So for KLuS2 (R-3m), we're looking for the pressure where the minimum optical phonon frequency comes out at 111 cm⁻¹, within 1 cm⁻¹. The runs are r2SCAN, done in VASP. The choices are 0, 0.5, 1 and 2 GPa. Those are the only settings we can run.

First run: 2 GPa. Result: 117 cm⁻¹. Too high at the extreme setting. So we can drop that end and look only the other way. 0.5 GPa is next. The result is 111 cm⁻¹. That is inside the tolerance. We end the search after two runs.